Finding the thickness of a film with (110) faces at which ZnTe (zinc blende) reaches a target mean nearest-neighbour distance

The aim is to find the thickness of a film with (110) faces at which ZnTe (zinc blende) has a mean nearest-neighbour distance of 2.587 Å, to within 0.002 Å. The runs use PBEsol in Quantum ESPRESSO 7.5. Keep in mind that runs are restricted to 4.3, 8.6, 12.8 and 17.1 Å.

We start at 17.1 Å and get 2.605 Å. Too high on the first run, at the edge of the range. Only one direction is left to search. With 12.8 Å, the result is 2.599 Å.

Closer, but not there yet. We continue to 8.6 Å and get 2.588 Å. Close enough to the target of 2.587 Å. The search ends after three runs.